Finding the biaxial strain in the (001) plane at which TiSiO4 (Cmmm) reaches a given volume per atom

The task is to find the biaxial strain in the (001) plane at which TiSiO4 (Cmmm) has a volume per atom of 9.145 Å³, within 0.030 Å³. For this, calculations are made with PBE in GPAW. Runs are restricted to a fixed set of settings, namely -2, -1, 0, +1 and +2 %.

The search is started at +2 %, where 9.696 Å³ is obtained. So far the result is too high. It is known that stretching a crystal usually gives it more volume. Accordingly, +1 % is tried next, and 9.554 Å³ is obtained. The next setting is found with a straight line through the last two runs, which meets the target at about -1.9 %. At -2 %, the nearest setting available, a value of 9.159 Å³ is obtained. This is within the tolerance, so the search is complete.

A complete list of the runs, in the order in which they were made, is given below.

```
strain (%)  volume per atom (Å³)
2                          9.696
1                          9.554
-2                         9.159
```